One at a time, 10 crystals that contain gallium are calculated with optB88-vdW in SIESTA 5.4.2 until one has a minimum direct gap of 2.3 eV, within 0.1 eV.

Earlier calculations give the mean nearest-neighbour distance of each candidate, as listed below.

| candidate | mean nearest-neighbour distance (Å) |
|---|---|
| GaBAsP (R3m) | 2.13 |
| LiLu4GaS8 (F-43m) | 2.48 |
| Ga4AsP3 (Amm2) | 2.41 |
| Al2GaAsP2 (P3m1) | 2.42 |
| Ga4Te2SeS (P3m1) | 2.53 |
| GaInSe2 (P-6m2) | 2.59 |
| GaAlN2 (P3m1) | 1.93 |
| AlGa2N3 (I-4m2) | 1.94 |
| Zn2GaPN4 (I-4) | 1.81 |
| YGaN2 (R-3m) | 2.29 |

Earlier results suggest a rule for crystals that contain gallium. Those with a larger mean nearest-neighbour distance mostly show a smaller minimum direct gap, and the next candidate is picked accordingly.

First candidate: YGaN2. It gives 1.6 eV. That is too low, so next comes a crystal with a smaller mean nearest-neighbour distance: AlGa2N3, at 1.94 Å. It gives 2.3 eV. That result meets the target of 2.3 eV, and the search stops after two runs.